# Crystals that contain bismuth: a search by formation energy

Which of these 12 crystals that contain bismuth has a formation energy of -2.24 eV/atom, within 0.10 eV/atom? We calculate the formation energy for one candidate at a time, using PBEsol in Quantum ESPRESSO.

The table below lists the volume per atom for each candidate, taken from earlier calculations.

```
candidate,structure,volume per atom (Å³)
NaTi2BiO6,C2/m,15.2
LaReBiSb,I4/mmm,25.0
Ba6LiBiN2,P-6m2,35.0
NiBi,NiAs type,18.9
YBi2O4F,P4/mmm,15.2
Sr2NbBiO6,Pmm2,16.6
BaTa2Bi2O9,I4/mmm,13.5
AlGaInBiSb4,I-4,33.5
Cs2HgBiF6,Fm-3m,21.9
BiSbTe2Se,C2,30.4
Ca2TaBiO6,P2_1/c,13.7
CaBi2,Cmcm,29.9
```

For crystals that contain bismuth, a larger volume per atom mostly goes with a higher formation energy, as earlier results show. That helps us decide which candidate to try.

We start with CaBi2. Its formation energy comes out as -0.59 eV/atom.

The value is above the target. We move to a smaller volume per atom and pick NiBi, with 18.9 Å³, which gives -0.04 eV/atom.

Here the rule of thumb fails, since NiBi gives a value further from the target. The volume per atom is not all that matters, so we keep searching. We are above the target, which points to a smaller volume per atom. The next candidate is BaTa2Bi2O9, with a volume per atom of 13.5 Å³, and it gives -2.42 eV/atom.

If we draw a straight line through the last two results, the target falls at a volume per atom of about 13.9 Å³. The closest remaining candidate is Ca2TaBiO6 (13.7 Å³), which gives -2.53 eV/atom.

The result for Ca2TaBiO6 moved away from the target, against the rule of thumb. So the volume per atom does not decide everything here, and we carry on with the search. To bring the value up, we go to a crystal with a larger volume per atom: YBi2O4F, at 15.2 Å³. This gives -2.21 eV/atom.

This crystal matches the target of -2.24 eV/atom, so we are done after five runs.